At which share of Lu replaced by Zr does the mean nearest-neighbour distance of LuB2 (P6/mmm) reach 2.1073 Å, within 0.0020 Å? I answer this with PBEsol calculations in VASP. Runs are available at 0, 33.3, 66.7 and 100 % and at no other setting.

I begin with 100 %, which yields 2.0577 Å. Because the first setting was already the last one available in its direction, a value that is too low leaves me with one side to search. I pick 33.3 % and obtain 2.0751 Å. Still not far enough, although the direction is right. The run at 0 % gives 2.1062 Å. This is within the tolerance of the target, so I stop here after three runs.